I want the biaxial strain in the (0001) plane at which the mean nearest-neighbour distance of SiGe4SnN8 (R3m) reaches 1.922 Å, within 0.001 Å. I calculate it with revPBE in the unnamed plane-wave code. I have no settings other than -1, -0.5, 0, +0.5 and +1 % to work with.

I begin with +0.5 % and get 1.933 Å.

So far the result is too high. I know that stretching a crystal usually moves its atoms apart. That points to −0.5 %, and there I got 1.922 Å. This is close enough to 1.922 Å. The search ends after two runs.